# ScAlO3 (R3m): strain along [11-20] under uniaxial stress for a specified uniaxial stress

At which strain along [11-20] under uniaxial stress does ScAlO3 (R3m) have a uniaxial stress of -2.5 GPa, within 0.4 GPa? This is determined with rigid-ion Morse calculations in LAMMPS 22 Jul 2025. Only the following settings are available for runs: -2, -1, +1 and +2 %.

A first calculation at -2 % yields -4.7 GPa.

More stretching needs more tensile stress. As the value is too low, -1 % is the next setting to try. It gives -2.3 GPa.

The target is met within the tolerance, which ends the search.

By interpolation, the setting for exactly -2.5 GPa is about -1.08 %.